At which strain along [11-20] under uniaxial stress does the mean nearest-neighbour distance of PtSnS4 (P3m1) come to 2.473 Å, within 0.001 Å? We answer this with calculations using PBE+D3(BJ) in GPAW. Only the settings -2.4, -1.6, -0.8 and 0 % were available for the calculations.

Starting with 0 %, we get 2.483 Å.

The value so far is too high. Since stretching a crystal usually moves its atoms apart, the next setting should lie on the side that corrects this, so we try −1.6 %, which gives 2.473 Å. That is close enough to the target of 2.473 Å, and the search stops after two runs.